The task is to find, among 10 crystals that contain indium, a crystal whose formation energy is −0.2669 eV/atom within 0.0400 eV/atom. Each candidate is computed in turn with PBEsol in the unnamed plane-wave code. For every candidate, the mean atomic mass is known in advance:

| candidate | mean atomic mass (u) |
|---|---|
| Al3Ga2InAs2P4 (Cm) | 50.75 |
| InAg5 (R32) | 109.03 |
| LaScIn2O6 (P-6m2) | 50.95 |
| MgInAsSe (R3m) | 73.25 |
| ZnIn2Te4 (I-4) | 115.06 |
| In3Ag (P-6m2) | 113.08 |
| Ga4InAs5 (R3m) | 76.83 |
| InAlN2 (Pna2_1) | 42.45 |
| In2Cd (antifluorite) | 114.02 |
| Al5InAsN5 (P3m1) | 32.89 |

Here we rely on earlier results for crystals that contain indium, in which a higher mean atomic mass mostly goes together with a higher formation energy.

The first candidate is In2Cd, whose formation energy comes out as 0.0578 eV/atom. To bring the value down, InAg5 is calculated (mean atomic mass 109.03 u, lower): −0.0544 eV/atom. Too high, then. Next is Ga4InAs5, whose mean atomic mass of 76.83 u is lower, and it yields −0.2719 eV/atom. Since this crystal meets the target, the search is complete after three runs.